This section looks for a change in volume per atom of -1.4 % among 11 indium-doped crystals, with a tolerance of 0.2 %. Calculations use SevenNet-0 in SevenNet and are done one by one.

The distance to the site's neighbours of each candidate is known from earlier calculations:

| candidate | crystal structure | defect | mean distance to neighbours (Å) |
|---|---|---|---|
| Li4GaAu2Pb | R3m | In-doped, cell of 32 atoms | 3.011 |
| Ge7C | P3m1 | In-doped, cell of 32 atoms | 2.167 |
| AlN | wurtzite | In-doped, cell of 48 atoms | 2.121 |
| GaAl3N4 | Pmc2_1 | In-doped, cell of 32 atoms | 2.111 |
| Ge2SiN4 | Pm | In-doped, cell of 42 atoms | 2.077 |
| Si2Sn | I-4m2 | In-doped, cell of 30 atoms | 2.590 |
| MgCd4O5 | C2/m | In-doped, cell of 30 atoms | 2.237 |
| Si3Ge4Pb | Amm2 | In-doped, cell of 32 atoms | 2.624 |
| Ag2HgSiS4 | I-42m | In-doped, cell of 32 atoms | 2.597 |
| MgCdSn2O6 | R3 | In-doped, cell of 40 atoms | 2.210 |
| CdHgTeSe | P3m1 | In-doped, cell of 36 atoms | 2.794 |

For indium-doped crystals, a larger distance to the site's neighbours mostly goes with a smaller change in volume per atom. The choice of candidate follows this.

The search begins with In-doped Ge7C. The calculated change in volume per atom is 1.2 %. Too high. Next is In-doped CdHgTeSe, whose distance to the site's neighbours is larger at 2.794 Å. The result is 0.3 %. The result exceeds the target. We move to In-doped Li4GaAu2Pb, with a larger distance to the site's neighbours of 3.011 Å, and get -1.3 %. That is within the tolerance, so this crystal is the one sought. The search took three runs.